## Selection by mean nearest-neighbour distance among crystals that contain germanium

The mean nearest-neighbour distance of 10 crystals that contain germanium is computed candidate by candidate at the PBE+D3(BJ) level in CP2K 2026.2 until a value of 2.435 Å within 0.030 Å is obtained. The table below lists the previously known mean atomic mass of each candidate.

```
candidate,structure,mean atomic mass (u)
CdAg2GeSe4,Aem2,89.6
SiGeSn2O8,C2,38.8
Si2Ge5C5,Pm,39.9
Mg5Ge3H,I4/mcm,37.8
CdAg2GeO4,P-3m1,58.1
LaAl2Ge2,P-3m1,67.6
GeSe2,C2/c,76.9
GePbO4,I4_1md,57.3
Cs3LiGe4,Pnma,87.0
Ge2Se3S,Cm,69.0
```

For crystals that contain germanium, it is known from earlier results that the mean nearest-neighbour distance is mostly larger where the mean atomic mass is higher. This relation is applied when candidates are chosen.

SiGeSn2O8 is calculated first and gives 1.748 Å. The result lies below the target, and the next candidate is therefore Ge2Se3S, whose mean atomic mass is higher at 69.0 u. A value of 2.329 Å is obtained. A linear estimate from the last two results puts the target near a mean atomic mass of 74.5 u. The nearest remaining candidate, GeSe2, with 76.9 u, yields 2.401 Å. As the result is too low, Cs3LiGe4 is calculated next, its mean atomic mass of 87.0 u being higher. It yields 3.018 Å. The wanted crystal could not be located among the candidates examined. It is inferred from the results and the governing rule that its mean atomic mass lies between 76.9 u and 87.0 u, a range in which no untried candidate is found. Across the four runs performed, the closest value, 2.401 Å, was computed for GeSe2.